# Determination of the share of Li replaced by Ag at which LiCl (rock salt) attains a target lattice parameter a

The question addressed here was at which share of Li replaced by Ag the lattice parameter a of LiCl (rock salt) would equal 5.0784 Å to within 0.0200 Å. It was answered with MACE-MPA-0+D3(BJ) calculations in MACE 0.3.16. The grid of settings comprised 0, 25, 50, 75 and 100 % only.

The search began at 75 %, where the value was 5.4684 Å. The result exceeded the target. With only one point available, the direction of change was unknown, and a further run at 100 % gave 5.5259 Å. As the last step had increased the distance to the target, the next run was made at 50 % instead, with the result 5.3850 Å.

Since the previous step was in the correct direction but too small, a run at 25 %, further along, was carried out. It yielded 5.2584 Å. The value had moved towards the target without reaching it, so the search continued in the same direction at 0 %, giving 5.0911 Å. This lay close enough to the target of 5.0784 Å, and the search stopped after five runs.

In the order of execution, the runs described in this section were as follows.

```
share replaced (%)   a (Å)
75                  5.4684
100                 5.5259
50                  5.3850
25                  5.2584
0                   5.0911
```